# Selecting among crystals that contain silicon by band gap

The aim is to find, among 16 crystals that contain silicon, one whose band gap equals 1.87 eV within 0.20 eV. Candidates are calculated one at a time with PBE+D3(BJ), using VASP. All structures used here were relaxed beforehand with PBE. The mean atomic mass of each candidate is already known and is listed below.

| candidate | mean atomic mass (u) |
|---|---|
| Si2GeSnC2 (P3m1) | 45 |
| Cs3La3Si2I4 (Cc) | 115 |
| Zn4Si3GeN8 (P1) | 33 |
| SiO2 (C2) | 20 |
| Al2Ga2SiGeO10 (P1) | 28 |
| SiO2 (P6_322) | 20 |
| SiGe3O8 (P2) | 31 |
| Si2Ge2SnC (Cm) | 55 |
| In2SiGeO7 (Imma) | 40 |
| SiGeO4 (P2_1) | 27 |
| SnSiO4 (Pmn2_1) | 35 |
| SiPbC2 (P-4m2) | 65 |
| SiO2 (P4_12_12) | 20 |
| Cs3La3Si2Br4 (Cc) | 99 |
| ZnCdSi (P-6m2) | 69 |
| Bi2SiO5 (Cmc2_1) | 66 |

For crystals that contain silicon, earlier results indicate that the band gap is mostly smaller where the mean atomic mass is higher. This trend guides the search.

We start with Zn4Si3GeN8, which gives 2.61 eV.

Being above the target, the result calls for a higher mean atomic mass. The next candidate, Si2GeSnC2 at 45 u, gives 0.00 eV.

The linear estimate from the last two results places the target near a mean atomic mass of 36 u. The closest remaining candidate is SnSiO4, at 35 u, which yields 1.73 eV.

This crystal meets the target, and no further candidates are examined.